The minimum direct gap of crystals of three elements compared with a target value

Which of 9 crystals of three elements has a minimum direct gap of 1.935 eV, within 0.100 eV? The minimum direct gap is calculated with optB88-vdW in Quantum ESPRESSO, one candidate at a time. Before the search begins, the mean atomic mass is already available for every candidate, as shown below.

| candidate | mean atomic mass (u) |
|---|---|
| NbGaBr6 (R-3) | 80 |
| RbBrO3 (R3m) | 43 |
| AlIn2P3 (I-4m2) | 58 |
| Al3As2P (I-4m2) | 44 |
| RbClO3 (R3m) | 34 |
| LiYTe2 (R3m) | 88 |
| NbGaCl6 (R-3) | 47 |
| RbIO3 (R3m) | 52 |
| ScGaSb2 (P3m1) | 90 |

To choose among the candidates, we use what earlier results for crystals of three elements show: a higher mean atomic mass mostly comes with a smaller minimum direct gap.

We begin with NbGaCl6. Its minimum direct gap comes out as 1.308 eV.

Since the result lies below the target, we turn to a crystal with a lower mean atomic mass. This is RbBrO3, at 43 u, and it gives 3.536 eV.

A straight line through the last two results puts the target at a mean atomic mass of about 46 u. Of the candidates left, Al3As2P comes nearest (44 u), and it gives 1.921 eV.

The search ends with this crystal, after three runs.